Goal: an electron affinity of 1.7 eV, within 0.2 eV, among 12 films that contain fluorine. Method PBEsol, program Quantum ESPRESSO, one crystal per run.

Known values of band gap from previous calculations, per candidate:

| candidate | crystal structure | film | band gap (eV) |
|---|---|---|---|
| Si3F(0001) | – | 10 Å, H-capped, F at the surface | 0.5 |
| CsRbNiF6(110) | F-43m | 6.1 Å | 1.8 |
| NaF(001) | rock salt | 9.3 Å | 5.7 |
| BiF3(010) | Pnma | 10.8 Å | 4.6 |
| LiVF4(110) | I4_1/a | 6.9 Å | 0.7 |
| CsKF2(110) | P4/mmm | 8.6 Å | 4.5 |
| SrBrF(100) | P4/nmm | 6.3 Å | 3.9 |
| ZrSiN2F2(010) | Fdd2 | 4.9 Å | 2.6 |
| NaTlGeF6(110) | F-43m | 11.7 Å | 5.2 |
| SrF2(110) | fluorite | 16.3 Å | 5.6 |
| BaLiTeF(100) | P4/nmm | 6.7 Å | 1.6 |
| YF3(10-10) | P-3m1 | 17.0 Å | 7.2 |

Guide for the search: in earlier results for films that contain fluorine, electron affinity mostly falls as band gap rises, a larger band gap going with a smaller electron affinity.

Run 1, BaLiTeF(100): electron affinity 2.2 eV. Above target. The next candidate, ZrSiN2F2(010), has a larger band gap of 2.6 eV and returns 3.7 eV. Against the heuristic: ZrSiN2F2(010) is further from the target. Band gap is not all that counts. Continuing. Next, with a larger band gap: NaTlGeF6(110) (5.2 eV), giving 2.4 eV. Linear estimate: band gap about 6.6 eV. Closest remaining candidate YF3(10-10) (7.2 eV): 1.8 eV. Accepted as the crystal looked for. Total: four runs.